The question addressed here is at which biaxial strain in its plane the density of states near the Fermi level of FeI2 (single layer) comes to 0.99 states/eV per atom within 0.01 states/eV per atom. Calculations with PW91 in GPAW provide the answer. Calculations are available only at the settings -2.4, -1.2, 0, +1.2 and +2.4 %.

A first calculation at 0 % yields 1.08 states/eV per atom.

This value is too high, and a single run does not show which direction to take, so a second run is made at +2.4 %. It gives 1.18 states/eV per atom.

By a linear estimate through the last two points, the target lies at about -2.2 %. The next run therefore uses -2.4 % and gives 0.99 states/eV per atom.

The result therefore matches the target of 0.99 states/eV per atom within the tolerance, and no further runs are needed.